## Which biaxial strain in the (001) plane yields the wanted mean nearest-neighbour distance for Ba3ZrTi2O9 (P4mm)

Runs with PBEsol in Quantum ESPRESSO 7.5 search for the biaxial strain in the (001) plane that brings the mean nearest-neighbour distance of Ba3ZrTi2O9 (P4mm) to 2.1234 Å, within 0.0030 Å. Runs are possible only at -2, -1, 0, +1 and +2 %.

Run one: 0 %, giving 2.1429 Å. Current value: too high. It is known that stretching a crystal usually moves its atoms apart. Accordingly, -1 % comes next and gives 2.1247 Å. This lies within the tolerance. Done in two runs.